Calculations with PBEsol in FLEUR serve to find the biaxial strain in the (0001) plane at which the minimum direct gap of GaP (R-3m) equals 0.866 eV within 0.020 eV. Calculations are available only at 0, +1.2, +2.4 and +3.6 %.

The initial run at 0 % yields 1.152 eV. The first run, at the extreme end of the available settings, gives a value above the target, so only the settings on one side remain. The next is +2.4 %, which gives 0.869 eV. This lies within the tolerance, and the search ends after two runs.